How I picked one of the crystals of space group R-3 for its density

Which of 10 crystals of space group R-3 has a density of 6.49 g/cm³, within 0.10 g/cm³? I worked through them one at a time with PBEsol calculations in VASP 6.6.1.

For each candidate I already had the mean atomic mass, shown in this table.

```
candidate  mean atomic mass (u)
BaSnB2O6                  37.37
SeICl                     80.44
Ba2LaSbO6                 63.13
Li8SnO6                   18.01
LaScB2Te6                 97.11
Si3GeO8                   23.74
CaMnC2O6                  21.50
BaMoB2O6                  35.09
SbTe3H                   101.11
LaFe2BiO6                 55.56
```

For crystals of space group R-3, earlier results show that those with a higher mean atomic mass mostly have a higher density, so I used that to guide the choice.

The first candidate is BaSnB2O6, and its density comes out as 4.79 g/cm³.

That is too low. The next candidate has a higher mean atomic mass. It is Ba2LaSbO6, at 63.13 u, and it gives 6.55 g/cm³.

So this is the crystal I was looking for.